Among 10 crystals that contain mercury, the task is to find one with a Young's modulus of 77 GPa, within 1 GPa. Candidates were run with Stillinger-Weber in LAMMPS 22 Jul 2025, one by one.

The table lists the mean nearest-neighbour distance of the candidates, as obtained in earlier calculations.

```
candidate    structure  mean nearest-neighbour distance (Å)
Cd7HgS8             Cm                               2.5267
ZnCd3HgSe5          Cc                               2.5444
CdHg4S5          I-4m2                               2.5340
CdHg2S3         Cmc2_1                               2.5302
Zn2Cd2HgTe5         Cm                               2.7005
Cd3HgTe3S         Ima2                               2.6571
ZnHg5Te3Se3         Cm                               2.6383
Cd3HgTe3S           Cm                               2.6703
ZnCd2HgTe4          Cm                               2.7231
ZnCdHg4S6           Cm                               2.4567
```

For crystals that contain mercury, previous calculations suggest a simple rule: where the mean nearest-neighbour distance is larger, the Young's modulus is mostly lower. The next candidate is picked accordingly. The first candidate is Cd3HgTe3S (Cm), whose Young's modulus comes out at 55 GPa. Below the target, so the search turns to a smaller mean nearest-neighbour distance. For ZnCd3HgSe5, with a mean nearest-neighbour distance of 2.5444 Å, the result is 73 GPa. Drawing a straight line through the two most recent results gives a mean nearest-neighbour distance of roughly 2.5164 Å. Among those left, Cd7HgS8 (2.5267 Å) is nearest, and its result is 97 GPa. A straight-line estimate through the last two results lands at a mean nearest-neighbour distance of about 2.5415 Å. Since CdHg4S5, at 2.5340 Å, is closest among the rest, it was run next and gave 72 GPa. That is too low, so a crystal with a smaller mean nearest-neighbour distance comes next: CdHg2S3, with a mean nearest-neighbour distance of 2.5302 Å. It gives 77 GPa. With 77 GPa, CdHg2S3 lies within tolerance, so the search ends after five runs.